On the pressure at which RuMoN2 (R-3m) attains a set Fermi velocity

Target: a Fermi velocity of 4.50 ×10⁵ m/s for RuMoN2 (R-3m), within 0.01 ×10⁵ m/s, reached by adjusting the pressure. Each run is an r2SCAN calculation in VASP. Runs are restricted to the settings 0, 2, 4, 6 and 8 GPa.

The first run is made at 6 GPa. Result: 4.53 ×10⁵ m/s.

Too high. Since one run does not show which way to go, 8 GPa is tried next and gives 4.56 ×10⁵ m/s.

A linear estimate from the last two runs puts the target near 4.0 GPa. The closest setting available is 4 GPa, which gives 4.49 ×10⁵ m/s.

The target is reached within the tolerance, and the search is stopped.